## Tuning the volume per atom of Ga2TeSe (P-3m1) by biaxial strain in the (0001) plane

To establish the biaxial strain in the (0001) plane at which the volume per atom of Ga2TeSe (P-3m1) equaled 26.81 Å³ to within 0.08 Å³, a series of PBE+D3(BJ) calculations was run in GPAW. Only the settings -2, -1, 0, +1 and +2 % were available for the calculations.

At 0 %, the initial run resulted in 27.24 Å³. The next step followed from the fact that stretching a crystal usually gives it more volume. Given that the value so far was too high, −2 % was evaluated and produced 26.45 Å³. A straight line through the last two runs reached the target at about −1.1 %. The nearest available setting, −1 %, gave 26.84 Å³. The target of 26.81 Å³ was thus met within the tolerance, and no further runs were made.